GLLB-SC calculations in GPAW 26.7.0 are used to find, among 13 crystals of three elements, one with a band gap of 6.979 eV. A result within 0.300 eV counts as a match. Candidates are calculated one by one. The crystal structures had been relaxed with HSE06 before these calculations.

The mean atomic mass of each candidate is already known and listed below.

```
candidate         structure  mean atomic mass (u)
Si6Ge5C                P31m                 45.31
Na2CO3             P6_3/mmc                 17.66
SnPb5Te6               C2/m                160.03
Na2CO3             P6_3/mcm                 17.66
Ca2SiO4              I4/mmm                 24.61
AlInAs2                P3m1                 72.91
BaZrO3     cubic perovskite                 55.31
Zr3SnO8                  Cm                 43.36
CdGeP2                I-42d                 61.75
AgInTe2               I-42d                119.47
Li2CO3             P6_3/mcm                 12.31
GaCuS2                I-42d                 49.35
B2SbAs                 P3m1                 54.58
```

Within crystals of three elements, the band gap is mostly smaller where the mean atomic mass is higher. Earlier results show this trend. It guides which candidate comes next.

First candidate: Na2CO3 (P6_3/mcm), with a band gap of 7.904 eV.

The result is above the target. The next candidate should have a higher mean atomic mass. Ca2SiO4, at 24.61 u, gives 8.059 eV.

The result for Ca2SiO4 moved away from the target, against the rule of thumb. The mean atomic mass is not all that counts. Since the value exceeds the target, the search turns to a crystal with a higher mean atomic mass, namely Zr3SnO8 (43.36 u). The result is 6.855 eV.

The crystal meets the target. No further candidates are needed.